To establish the pressure that gives LiBS2 (R3m) a mean nearest-neighbour distance of 1.9491 Å, within 0.0020 Å, a series of PBE calculations is run in VASP 6.6.1. Calculations are available only at 0, 2, 4, 6 and 8 GPa.

The search begins at 0 GPa, where the result is 1.9716 Å.

Pressure usually brings the atoms closer together, as is known. As the value so far is too high, the search continues with 2 GPa, which produces 1.9598 Å.

A linear estimate from the last two runs places the target at about 3.8 GPa. The run is made at 4 GPa, the nearest available setting, and gives 1.9492 Å.

The target of 1.9491 Å is thus reached at 4 GPa, where the calculation gives 1.9492 Å.